**Lattice parameter c of Zr2Co2SbP (R3m) as a function of pressure**

At which pressure does the lattice parameter c of Zr2Co2SbP (R3m) reach 20.4501 Å, within 0.0100 Å? This is determined by calculations with PBE in VASP 6.6.1. No settings other than 0, 1.5, 3 and 4.5 GPa were considered in the calculations.

The first run, at 0 GPa, gives 20.5565 Å. The next run used 3 GPa, which gave 20.4260 Å. This setting was chosen on the side indicated by physics, since pressure usually shortens the lattice parameters and the preceding value was too high. The results at 0 GPa and 3 GPa bracket the target. A run at 1.5 GPa, in between, gives 20.4896 Å. No setting met the tolerance. The target 20.4501 Å lies between the results for the neighbouring settings 1.5 GPa and 3 GPa, but neither result falls within the tolerance. The closest result, 20.4260 Å, was obtained with 3 GPa. A linear interpolation between the two results reaches the target at about 2.4 GPa.